Search among 10 crystals of four elements for an effective electron mass of 0.244 mₑ, tolerance 0.020 mₑ. Method: PBE in CP2K 2026.2, one candidate per run. The crystal structures were relaxed beforehand with PBEsol.

From earlier calculations, the minimum direct gap of every candidate is known. It is listed below.

```
candidate   structure  minimum direct gap (eV)
LaYAl2O6        Fm-3m                    3.066
LaLuAl2O6       I-42m                    3.814
AlGaB2N4         P3m1                    2.968
Si2GeSnO8        P3m1                    2.439
ZrTiPb2O6       Fm-3m                    2.453
Ba6TiSiO10      I-42m                    2.929
YScIn2N4           Cm                    1.346
Na2TaNbO6          R3                    2.637
YAl2InN4       P4/mmm                    0.918
SrLi2Ta2O7     I4/mmm                    2.754
```

The choice follows a trend seen in earlier results. For crystals of four elements, those with a larger minimum direct gap mostly have a larger effective electron mass.

Run 1 is ZrTiPb2O6. The effective electron mass comes out at 0.703 mₑ. Too high, so we look for a smaller minimum direct gap. YScIn2N4 has 1.346 eV. It gives 0.162 mₑ. Too low, so we look for a larger minimum direct gap. Si2GeSnO8 has 2.439 eV. It gives 0.549 mₑ. Summary after three runs: the wanted crystal should have a minimum direct gap from 1.346 eV to 2.439 eV. This estimate comes from the results and the search rule. No remaining candidate fits the interval. The best result was 0.162 mₑ, for YScIn2N4.